Finding the share of S replaced by Se that gives HgS (zinc blende) a chosen transverse speed of sound

This page records a search for the share of S replaced by Se at which the transverse speed of sound of HgS (zinc blende) comes to 1.350 km/s, with a tolerance of 0.004 km/s. All runs use PBEsol in VASP. The runs are restricted to 0, 25, 50, 75 and 100 %. No other settings can be used.

We start at 0 %, which gives 1.453 km/s. The first setting tried sits at the edge of the range, and the result was too high. Only settings on one side are left to try. 25 % comes next and yields 1.398 km/s. On a straight line through the two most recent points, the target would be met at about 47 %. The closest available setting, 50 %, gives 1.363 km/s. The direction was right but the step too short. A run further on, at 75 %, gives 1.348 km/s. This meets the target of 1.350 km/s within the tolerance, so no further runs are needed. If we interpolate between the runs, exactly 1.350 km/s corresponds to about 71.7 %.

All of the runs above are collected in the following table, in the order in which they were made.

| share replaced (%) | transverse speed of sound (km/s) |
|---|---|
| 0 | 1.453 |
| 25 | 1.398 |
| 50 | 1.363 |
| 75 | 1.348 |